The task was to find the share of Mg replaced by Hf that brought the linear thermal expansion coefficient at 300 K of MgB2 (P6/mmm) to 8.05 ×10⁻⁶/K, within 0.20 ×10⁻⁶/K. Calculations were done with PBEsol in VASP 6.6.1. Only the settings 0, 33.3, 66.7 and 100 % were accessible to the calculations.

At 66.7 %, the first result was 5.45 ×10⁻⁶/K. The result fell short of the target. To find the direction, a second run followed at 100 %, which gave 4.68 ×10⁻⁶/K. The direction was wrong, so we turned to 33.3 % on the opposite side. This gave 6.70 ×10⁻⁶/K. The direction was right but the step too small, so we tried 0 %. This gave 8.09 ×10⁻⁶/K. That result lay close enough to the target of 8.05 ×10⁻⁶/K, so no further runs were made.

The runs are listed below in the order in which they were done.

```
share replaced (%)  linear thermal expansion at 300 K (×10⁻⁶/K)
66.7                                                       5.45
100                                                        4.68
33.3                                                       6.70
0                                                          8.09
```